The question for YZn (CsCl type) is at which pressure its density reaches 6.11 g/cm³, within 0.03 g/cm³. We answer it with PBE calculations in VASP. Runs exist for 0, 2, 4 and 6 GPa and for no other settings, so the question has to be answered on this grid.

The first run, at 0 GPa, gives 5.59 g/cm³. Our current result is too low. We know from physics that pressure raises the density. This points to 2 GPa as the next setting, and the calculation gives 5.77 g/cm³. A straight line through the last two runs reaches the target at about 5.8 GPa. The nearest setting available is 6 GPa, which gives 6.09 g/cm³. The result therefore meets the target of 6.11 g/cm³ within the tolerance, and we end the search.

For reference, the runs described in this section are gathered below, listed in the order in which they were performed.

```
pressure (GPa)  density (g/cm³)
0                          5.59
2                          5.77
6                          6.09
```